The question considered is which share of Li replaced by Na brings the lattice parameter a of LiF (rock salt) to 4.52 Å, with a tolerance of 0.03 Å. It is answered by PBE+D3 calculations in SIESTA 5.4.2. The search is restricted to the computed settings, namely 0, 25, 75 and 100 %.

The run at 0 %, the first of the series, gives 4.02 Å.
A value that is too low at the outermost setting leaves only one direction open. This was the outcome of the first run, and the search continued with 25 %, which gave 4.24 Å.
From the last two points, a linear estimate puts the target at roughly 57 %. The nearest setting is 75 %, where the result is 4.54 Å.
The search therefore ends, having required three runs in total.

The runs described above are listed in the table below in the order in which they were carried out.

```
share replaced (%)	a (Å)
0	4.02
25	4.24
75	4.54
```